We search 13 crystals that contain nickel for a shear modulus of 38 GPa, within 1 GPa, calculating one candidate at a time with EAM in LAMMPS.

From earlier calculations, the volume per atom of each candidate is already known, and the values are listed below.

\begin{tabular}{lrr}
\hline
candidate & structure & volume per atom (Å³) \\
\hline
Co2NiPt3 & Cmmm & 12.79 \\
FeCo2Ni & I-4m2 & 11.19 \\
NiAg2 & Immm & 15.43 \\
Co2NiPd & Cmmm & 12.22 \\
Co4NiCu2Pt & P2/m & 11.55 \\
FeCoNi2 & P-3m1 & 11.10 \\
Ni4PdPt2 & R3m & 12.81 \\
Fe5Co4Ni3Pt2 & P4mm & 11.49 \\
Fe3CoNi4Pt4 & Pmm2 & 12.03 \\
Fe3Ni8Pt & Pmmm & 11.23 \\
Fe3Co2Ni7 & Pmmm & 11.13 \\
CoNi2Pd & P3m1 & 12.17 \\
Ni7Pd & Fm-3m & 11.48 \\
\hline
\end{tabular}

Earlier results for crystals that contain nickel show that those with a larger volume per atom mostly have a lower shear modulus, and we use this to guide the choice of the next candidate.

1. Fe5Co4Ni3Pt2 is calculated first, and its shear modulus is 64 GPa.
2. That is too high, so the next candidate should have a larger volume per atom: NiAg2, with 15.43 Å³, which gives 38 GPa.

This crystal satisfies the target of 38 GPa, which ends the search.